Pressure and the lattice parameter b of W4Si7Ge (Amm2)

At which pressure does the lattice parameter b of W4Si7Ge (Amm2) come to 4.511 Å, within 0.003 Å? The question is addressed by calculations with r2SCAN, carried out in VASP 6.6.1. Runs can be carried out at 0, 2, 4 and 8 GPa, and at no other settings.

Starting at 0 GPa, the calculation returns 4.564 Å. It is known that pressure usually shortens the lattice parameters. With the current value too high, the search therefore continues at 4 GPa, where the result is 4.537 Å.

According to a linear estimate from the last two runs, the target lies at about 7.9 GPa. A run at the nearest available setting, 8 GPa, gives 4.511 Å. This lies within the tolerance, and the search ends.